The in-plane stress of Ga2AsN (P3m1) should reach 4.214 GPa, within 0.500 GPa. The biaxial strain in the (0001) plane needed for this is found by PBEsol calculations in VASP. The available settings are limited to -2.4, -1.2, +1.2 and +2.4 %.

A first run at -1.2 % gives -2.465 GPa. The value so far is too low. Since more stretching needs more tensile stress, the next setting is +2.4 %, which gives 4.244 GPa. This is within tolerance of the target, 4.214 GPa, and the search ends after two runs. An interpolation between runs gives about +2.38 % for exactly 4.214 GPa.